# A search among crystals that contain oxygen for a given minimum direct gap

Which of 9 crystals that contain oxygen has a minimum direct gap of 4.72 eV, within 0.10 eV? The minimum direct gap is calculated with WC in ABINIT, one candidate at a time. The geometries come from a prior relaxation with HSE06. The mean atomic mass of each candidate is known in advance:

\begin{tabular}{lr}
\hline
candidate & mean atomic mass (u) \\
\hline
SiO2 (P4\_12\_12) & 20.03 \\
WO3 (P6/mmm) & 57.96 \\
Nb2MoO8 (Cmm2) & 37.25 \\
KNbO3 (P4mm) & 36.00 \\
Si2N2O (Cmc2\_1) & 20.04 \\
SrCu2O2 (I4\_1/amd) & 49.34 \\
CaO (rock salt) & 28.04 \\
GaCuO2 (R-3m) & 41.32 \\
SrSnO3 (Imma) & 50.87 \\
\hline
\end{tabular}

Earlier results show a trend for crystals that contain oxygen. Those whose mean atomic mass is higher mostly have a smaller minimum direct gap, and this guides the selection.

First, WO3 is calculated. Its minimum direct gap is 1.37 eV. Too low. Next is CaO, whose mean atomic mass is lower at 28.04 u. Result: 3.94 eV. That is too low, so a crystal with a lower mean atomic mass comes next: Si2N2O, with a mean atomic mass of 20.04 u. It gives 5.03 eV. With three runs completed, the results and the guiding rule narrow the mean atomic mass of the wanted crystal to the range from 20.04 u to 28.04 u. The candidate list contains no untried crystal in this range, so the search ends here. The nearest result was 5.03 eV, for Si2N2O.